Selecting among crystals with the Heusler structure by net spin moment per atom

The candidates are 9 crystals with the Heusler structure, and the target is a net spin moment per atom of 1.236 μB, within 0.030 μB. Calculations with WC in FLEUR treat them one at a time. Structural relaxation preceded these calculations and used PBEsol.

The following table collects the density of states near the Fermi level of each candidate from earlier calculations.

\begin{tabular}{lr}
\hline
candidate & DOS within 0.2 eV of the Fermi level (states/eV per atom) \\
\hline
VFeRu2 & 0.98 \\
VNi2Sn & 1.18 \\
VCo2Sn & 1.11 \\
MnAlNi2 & 0.68 \\
MnPd2Ge & 0.50 \\
VFe2Si & 0.93 \\
MnCo2Ge & 0.32 \\
Co2NiGe & 1.30 \\
TaMn2Al & 0.77 \\
\hline
\end{tabular}

Among crystals with the Heusler structure, a higher density of states near the Fermi level mostly goes with a smaller net spin moment per atom, according to earlier results. The search uses this trend to pick the next candidate. The first candidate is VFeRu2, with a net spin moment per atom of 1.021 μB. With the result below the target, the search moves to a lower density of states near the Fermi level and takes TaMn2Al (0.77 states/eV per atom), which gives 0.495 μB. Against the rule of thumb, the value for TaMn2Al is further from the target than before. The density of states near the Fermi level is therefore not all that counts, and further candidates follow. A value that is too low calls for a lower density of states near the Fermi level, so MnCo2Ge, whose density of states near the Fermi level is 0.32 states/eV per atom, is calculated next, giving 1.250 μB. This crystal is the one sought, which ends the search after three runs.